**Finding the biaxial strain in the (0001) plane that gives SiC (P6_3mc) a target strain normal to the plane**

Here we search for the biaxial strain in the (0001) plane that brings the strain normal to the plane of SiC (P6_3mc) to 0.35 % within 0.03 %, using r2SCAN in VASP 6.6.1. Keep in mind that runs are possible only at -2, -1, +1 and +2 %.

At +2 %, the starting point, the result is -0.33 %. The value so far is too low. Since a crystal that is stretched in a plane usually gets thinner across it, the next run uses +1 %, which gives -0.17 %. Drawing a straight line through the last two points, we expect the target at about -2.2 %. At -2 %, the nearest setting we can use, the result is 0.36 %. That is within the tolerance, and the search ends here.